Here we're looking for the biaxial strain in its plane that gives TaS2 (single layer) a film height of 3.046 Å, within 0.004 Å. The calculations are done with PBEsol in SIESTA 5.4.2. We can only run it at 0, +0.75, +1.5 and +3 %, so those are the settings to pick from.

At +3 %, the result is 2.979 Å. Here the first run already used the outermost setting and landed too low. With only one side left to try, we take +1.5 %, and the result is 3.025 Å. From a straight line through the last two runs, the target should be around +0.82 %. We run at +0.75 %, the nearest available setting, and get 3.047 Å. That does it: at +0.75 % we get 3.047 Å, which meets the target of 3.046 Å after three runs.